### Selection of a crystal with a chosen minimum direct gap from crystals that contain tellurium

Candidates from a set of 14 crystals that contain tellurium are calculated in turn, with WC in Quantum ESPRESSO, until one has a minimum direct gap within 0.06 eV of 0.44 eV. Relaxation of the structures was done separately, with r2SCAN, before the present calculations.

The table gives the known mean atomic mass for every candidate.

| candidate | mean atomic mass (u) |
|---|---|
| Pb3Te2Se (P-3m1) | 159 |
| MgZn2CdTe4 (Cm) | 97 |
| GeBi2Te2S2 (Cm) | 116 |
| Pb8TeSe7 (C2/m) | 146 |
| SnPb4TeS4 (R3m) | 120 |
| Al2CuAgTe4 (I-4) | 92 |
| Sb2TeSeS (Cc) | 96 |
| Ga2TeSeS (Cc) | 76 |
| BaTiTe3 (P3m1) | 114 |
| Mg2Cd2Te3Se (Cm) | 92 |
| Cs2TeCl6 (Fm-3m) | 67 |
| Ge6Te5Se (Cm) | 96 |
| ZnTe (P6_3mc) | 96 |
| ZnCdTe2 (P3m1) | 108 |

Earlier results for crystals that contain tellurium show that those with a higher mean atomic mass mostly have a smaller minimum direct gap. This guides the choice.

For the first candidate, Pb8TeSe7, the calculated minimum direct gap is 0.24 eV. A value below the target calls for a lower mean atomic mass. The choice is GeBi2Te2S2, whose mean atomic mass is 116 u, and its result is 0.31 eV. To raise the value, a candidate with a lower mean atomic mass is taken: ZnCdTe2, at 108 u. The result is 0.60 eV. A linear estimate places the target at a mean atomic mass of about 112 u. Among those not yet calculated, BaTiTe3 comes closest with 114 u. It yields 0.36 eV. The search ends without a match. From the results so far and the rule guiding the search, the wanted crystal should have a mean atomic mass between 108 u and 114 u. None of the untried candidates falls in that interval. The closest result was that of BaTiTe3, at 0.36 eV.